Calculations with r2SCAN+rVV10 in VASP 6.6.1 are used to find a biaxial strain in the (100) plane for W2Mo2Se5S3 (Cm). At that setting, the band gap should equal 0.667 eV within 0.020 eV. Before these calculations, all structures were relaxed with r2SCAN+D3(BJ). Calculations are available only at the following settings: -1, 0, +1 and +2 %.

A first calculation at 0 % yields 0.947 eV. So far the value is too high. To learn which way to go, we calculate at -1 % as well. This gives 0.999 eV.

This step took us in the wrong direction. A run at +2 %, on the other side, gives 0.667 eV. The target of 0.667 eV is thus met. The search required three runs.